At what strain along [001] under uniaxial stress does the volume per atom of TiAlCo2 (P4/mmm) come to 11.926 Å³, within 0.006 Å³? Calculations with PBEsol in VASP answer this. The available settings are limited to -2.4, -1.6, -0.8 and 0 %.

The first calculation is done at 0 %. It comes out at 11.969 Å³.

Our current value is too high, and stretching a crystal usually gives it more volume. The search therefore moves to -1.6 %, which gives 11.886 Å³.

The last two runs, joined by a straight line, put the target at roughly -0.83 %. At -0.8 %, the closest setting to that, the result is 11.929 Å³.

This lies within the tolerance around the target of 11.926 Å³, and the search stops after three runs.